### Adjusting thickness of a film with (001) faces to reach a chosen ionisation energy in AlN (rock salt)

Question: at which thickness of a film with (001) faces does the ionisation energy of AlN (rock salt) reach 6.03 eV, within 0.01 eV? Calculations with PBE0@PBE in GPAW 26.7.0 are used to find out. The crystal structures were relaxed beforehand with PBEsol. We can set up runs at 4, 6.1, 8.1 and 10.1 Å and at no other setting.

Beginning with 4 Å, the value comes out at 6.16 eV. With the first run at the end of the range and the result too high, the search can only go one way. 6.1 Å comes next and gives 6.08 eV. The step helped but fell short. Next is 8.1 Å, with 6.03 eV. Target reached, and the search ends after three runs.